At which thickness of a film with (001) faces does the mean nearest-neighbour distance of CaSe (rock salt) come to 2.910 Å, within 0.001 Å? Calculations with PBEsol in GPAW are used to answer this. No runs can be made at settings other than 5.9, 8.8, 11.8 and 14.7 Å.

The first run, at 11.8 Å, gives 2.907 Å. Too low so far. To find out which way to go, a second run is made at 14.7 Å, with the result 2.910 Å. The value falls inside the tolerance, which ends the search.